This section looks for the share of Sn replaced by Si at which the density of GeSn (Fmmm) comes to 6.552 g/cm³ (to within 0.090 g/cm³). The calculations use PBE in the unnamed plane-wave code. The choice of settings is limited to 0, 25, 50, 75 and 100 %, and no further values can be calculated.

At 75 %, the starting point, the result is 5.374 g/cm³. The result falls short of the target, but it does not tell us which way to go. A second run at 50 % gives 5.823 g/cm³. Drawing a straight line through the last two results, we expect the target at about 9 %. The nearest setting we can use is 0 %. It gives 6.610 g/cm³. This is within the tolerance of the target, and the search is complete.

The table below lists every run described above, in the order in which it was carried out.

```
share replaced (%)  density (g/cm³)
75                            5.374
50                            5.823
0                             6.610
```